# Finding the share of Pb replaced by Sn that gives PbS (rock salt) the Debye temperature we want

I searched for the share of Pb replaced by Sn at which the Debye temperature of PbS (rock salt) is 247.5 K, give or take 3.0 K, using LDA in VASP 6.6.1. The setup allows runs at 0, 25, 50, 75 and 100 %, but not at any other setting.

I started at 0 %, which gave 234.5 K.

After the first result came back too low at an end of the range, the search could only go one way. 25 % was next in line and returned 245.5 K. Since that falls inside the tolerance, no further runs were needed. In total it took two runs.